This entry tracks a search over biaxial strain in the (0001) plane for Li2IrReO6 (R3). The target is a mean nearest-neighbour distance of 1.9584 Å within 0.0010 Å, and each run uses SevenNet-0 in SevenNet. Of all possible settings, only -2, -1, 0, +1 and +2 % can be used in a run.

At 0 %, the first calculation returns 1.9478 Å. Current result is too low, and stretching a crystal usually moves its atoms apart. That points to +1 %, which comes out at 1.9530 Å. A straight line through the last two runs reaches the target near +2.0 %. The nearest available setting is +2 %, which gives 1.9586 Å. This meets the tolerance. Search finished.